## Screening of crystals that contain tungsten for a chosen value of the minimum direct gap

This search targets a minimum direct gap of 1.18 eV (within 0.02 eV) among 8 crystals that contain tungsten. I calculate candidates one by one with optB86b-vdW in VASP 6.6.1. Before these calculations, I relaxed the crystal structures with a different method, PBE+D3(BJ). I use the known mean atomic mass of the candidates, given below, to guide the search.

```
candidate        mean atomic mass (u)
WMoS4 (Cm)                       68.0
W2MoSe2S4 (Cm)                   83.3
W2TeS3 (Pmn2_1)                  98.6
W2SeS3 (P3m1)                    90.5
WMoSe3S (P3m1)                   91.5
WMoSe2S2 (Pm)                    83.6
WMoS4 (P-6m2)                    68.0
WMoSe4 (P-6m2)                   99.3
```

In earlier results for crystals that contain tungsten, candidates with a higher mean atomic mass mostly showed a smaller minimum direct gap. I choose the next candidate accordingly.

1. A first calculation for WMoS4 (Cm) yields 1.59 eV.
2. Since the value is too high, the next candidate should have a higher mean atomic mass. I take WMoSe3S (91.5 u), which yields 1.04 eV.
3. The last two results, joined by a straight line, place the target at a mean atomic mass of roughly 85.5 u. I take WMoSe2S2, whose mean atomic mass of 83.6 u is closest, and obtain 1.19 eV.

This crystal is the one sought, as its value is close enough to 1.18 eV to meet the tolerance.